The target is a mean nearest-neighbour distance of 2.404 Å for Zn2SeS (P-4m2), within 0.001 Å. To find the biaxial strain in the (001) plane that gives it, runs with PBE in VASP were made. Calculations can only be run at 0, +0.5, +1 and +1.5 %.

Starting at 0 %, the calculation yields 2.400 Å.

So far the value is too low. Since stretching a crystal usually moves its atoms apart, the next setting lies on the side that corrects this, and +0.5 % gives 2.404 Å. With this, the search is complete after two runs.